### Al2SbAs (R3m): lattice parameter a against share of As replaced by P

We look for the share of As replaced by P at which Al2SbAs (R3m) has a lattice parameter a of 4.17 Å. A deviation of up to 0.01 Å is accepted. Each run is a MACE-MPA-0 calculation with MACE 0.3.16. The list of possible settings is fixed: 0, 25, 50, 75 and 100 %. Runs at other settings are not possible.

The first run, at 0 %, gives 4.20 Å. The opening run used one end of the settings. Its value is above what we want. Only the settings on one side can help now. With 50 %, the result is 4.14 Å.

A linear estimate from the last two points puts the target near 25 %. We run 25 %, the closest setting. It gives 4.17 Å. This matches 4.17 Å within the tolerance. No further runs are needed.